A minimum direct gap of 1.476 eV, within 0.100 eV, is sought among 13 films that contain oxygen. The minimum direct gap of each candidate is obtained separately from an HSE06 calculation in VASP 6.6.1. Earlier calculations have already provided the mean nearest-neighbour distance of every candidate, summarised in the table that follows.

```
candidate        crystal structure    film  mean nearest-neighbour distance (Å)
Ta2O5(001)                    C2/c   8.0 Å                                 1.84
SnO2(101)                   rutile   5.3 Å                                 1.99
SrGeTeO6(11-20)               P312   7.6 Å                                 1.90
In2O3(0001)                   R-3c   9.7 Å                                 2.07
KTlO(010)                     C2/m   5.4 Å                                 2.33
CaAl2O4(010)                P2_1/m   9.4 Å                                 1.93
NbAlO4(010)               P2_12_12   7.4 Å                                 1.86
LiInSi2O6(001)                C2/c  10.1 Å                                 1.68
TaNO(110)                   P2_1/c   7.0 Å                                 1.96
Ta2ZnO6(001)              P4_2/mnm  13.7 Å                                 1.91
ZrGeO4(101)                 I4_1/a   8.8 Å                                 1.81
GaSiO3(10-11)                P-31m  10.1 Å                                 1.76
La2O3(10-11)                 P-3m1   8.9 Å                                 2.28
```

For films that contain oxygen, earlier calculations indicate that where the mean nearest-neighbour distance is larger, the minimum direct gap is mostly smaller. This trend steers the search.

The search opens with CaAl2O4(010), for which the result is 5.348 eV.

The value is too high, which points to a larger mean nearest-neighbour distance. The next choice, KTlO(010) at 2.33 Å, yields 1.526 eV.

The result lies within the allowed deviation from the target, and this crystal ends the search.